Task: find the thickness of a film with (010) faces that brings the mean nearest-neighbour distance of SiC (Cm) to 1.6905 Å (tolerance 0.0020 Å). Method: PBE, program: GPAW 26.7.0. The calculations are restricted to the settings 4.2, 5.6, 7 and 8.4 Å.

First run: 8.4 Å, result 1.7221 Å.
The first run, made at the end of the available range, gave too high a value. This leaves the settings on one side only. Of these, 5.6 Å is next, and it yields 1.6891 Å.
The tolerance is met, so no further run is needed.